## Searching crystals of space group C2 for a wanted band gap

Problem: which of 12 crystals of space group C2 has a band gap of 1.14 eV, within 0.20 eV? The band gap is calculated with r2SCAN in VASP 6.6.1, one candidate at a time. The crystal structures were relaxed beforehand with another method, PBEsol. Already available for every candidate is its mean atomic mass:

| candidate | mean atomic mass (u) |
|---|---|
| SiSnS4 | 45.84 |
| Si5Ge2C3 | 32.17 |
| AlCuAs2P2 | 50.39 |
| Si3SnO8 | 27.58 |
| CdAu10Sn | 183.40 |
| Y2Sc2GaInN6 | 44.69 |
| HfSi2O6 | 36.74 |
| ZrSi2O6 | 27.04 |
| TiSi2O6 | 22.23 |
| Si6GeSn4C | 60.67 |
| In2CuAuSn6 | 120.24 |
| Na3LiAl4O8 | 19.49 |

Since earlier results for crystals of space group C2 mostly pair a higher mean atomic mass with a smaller band gap, this trend directs the search.

Starting with ZrSi2O6, the result is 5.84 eV.

To bring the value down, In2CuAuSn6 is taken next, since its mean atomic mass is higher (120.24 u). The result is 0.00 eV.

That is too low, so a crystal with a lower mean atomic mass comes next: Si6GeSn4C, with a mean atomic mass of 60.67 u. It gives 0.00 eV.

Below the target: a lower mean atomic mass is needed, and HfSi2O6, at 36.74 u, gives 5.72 eV.

By a linear estimate from the last two results, the target lies at a mean atomic mass near 55.90 u. Closest among the rest is AlCuAs2P2, at 50.39 u, which gives 1.21 eV.

That matches the target of 1.14 eV, and the search stops after five runs.